A target electronic permittivity among crystals of three elements

Among 11 crystals of three elements, the task is to find a crystal whose electronic permittivity is 4.92 to within 0.07. The electronic permittivity is calculated with HLE16, in VASP 6.6.1, candidate by candidate. The crystal structures had been relaxed beforehand with r2SCAN.

For each candidate, the band gap from earlier calculations is as follows.

| candidate | structure | band gap (eV) |
|---|---|---|
| Ba2HfS4 | I4/mmm | 1.1 |
| HfSn3O8 | P2 | 2.8 |
| LaTaO4 | Cmc2_1 | 1.9 |
| AlAgSe2 | I-42d | 2.5 |
| Hf3SnO8 | P2 | 3.9 |
| AlAgTe2 | I-42d | 1.9 |
| GaIn3O6 | R3 | 2.4 |
| HfSnO4 | Pnc2 | 3.5 |
| Mg3ZnSe4 | P-43m | 3.5 |
| Mg6SeS5 | P-62m | 4.0 |
| CaMg5N4 | C2 | 1.7 |

The choice is guided by earlier results for crystals of three elements: where the band gap is larger, the electronic permittivity is mostly lower.

The first candidate is HfSnO4, with an electronic permittivity of 4.14. Below target. Next is AlAgSe2, whose band gap is smaller, at 2.5 eV. It returns 4.88. Close enough to 4.92, so this crystal is the one looked for.